# Searching among crystals of space group R3m that contain antimony for a crystal with a prescribed minimum optical phonon frequency

The task is to identify, among 13 crystals of space group R3m that contain antimony, a crystal whose minimum optical phonon frequency equals 112 cm⁻¹ within 4 cm⁻¹. Calculations are performed with PET-OMat-S in UPET 0.3.1 for one candidate at a time. Earlier calculations provide the bulk modulus for every candidate, and these values are collected in the table below.

\begin{tabular}{lr}
\hline
candidate & bulk modulus (GPa) \\
\hline
GaIn3Sb2As2 & 43 \\
ZnAlSbS & 50 \\
Al5Sb2As2P & 60 \\
Mn2NiAuSb2 & 89 \\
Ga5Bi2Sb3 & 38 \\
Al2GaIn2Sb5 & 42 \\
Al5SbAs3P & 64 \\
In3Au2Sb & 53 \\
Zr2Co2BiSb & 117 \\
V2MnCoSb2 & 119 \\
Al2In3Sb4N & 44 \\
SrSbH & 27 \\
Cr2Pt2SnSb & 114 \\
\hline
\end{tabular}

Earlier results for crystals of space group R3m that contain antimony show that those with a higher bulk modulus mostly also have a higher minimum optical phonon frequency, and this guides the choice of the next candidate.

The search starts with ZnAlSbS, whose minimum optical phonon frequency is calculated to be 52 cm⁻¹.

Since the result lies below the target, we turn to a crystal with a higher bulk modulus, namely Cr2Pt2SnSb at 114 GPa. It gives 53 cm⁻¹.

The result is below the target, so we continue with V2MnCoSb2, a candidate with a higher bulk modulus (119 GPa), and obtain 110 cm⁻¹.

That agrees with the target of 112 cm⁻¹ closely enough, so this is the crystal in question, and the search stops.